## Screening crystals of space group R3m that contain selenium for a target formation energy

This search covers 10 crystals of space group R3m that contain selenium and targets a formation energy of -0.523 eV/atom within 0.030 eV/atom. The formation energy is calculated for each candidate in turn, with PBE+D3(BJ) in CP2K. Earlier calculations give the mean nearest-neighbour distance of each candidate, listed below.

| candidate | mean nearest-neighbour distance (Å) |
|---|---|
| Cd2TeSe | 2.7041 |
| Al2SeS | 2.3837 |
| AgBiTeSe | 2.8126 |
| ZnCdSeS | 2.4199 |
| Ga2SeS | 2.4158 |
| GaBiTeSe2 | 2.8111 |
| AlGaTeSe2 | 2.6276 |
| Zn2SeS | 2.3645 |
| CdHgTeSe | 2.7201 |
| BiSe3 | 2.9347 |

Since earlier results for crystals of space group R3m that contain selenium mostly pair a larger mean nearest-neighbour distance with a higher formation energy, we choose candidates accordingly. Our first calculation, for AgBiTeSe, yields -0.075 eV/atom. To bring the value down, the search moves to a smaller mean nearest-neighbour distance and takes Ga2SeS (2.4158 Å), which gives -0.657 eV/atom. The value is too low, and ZnCdSeS, having a larger mean nearest-neighbour distance of 2.4199 Å, is therefore examined. It gives -0.710 eV/atom. For ZnCdSeS, the value went the wrong way despite its mean nearest-neighbour distance, which shows that other factors matter too. The search goes on. Since the value falls short, we try AlGaTeSe2, whose mean nearest-neighbour distance is larger at 2.6276 Å. It gives -0.542 eV/atom. This crystal fits the search, and no further candidates need to be checked.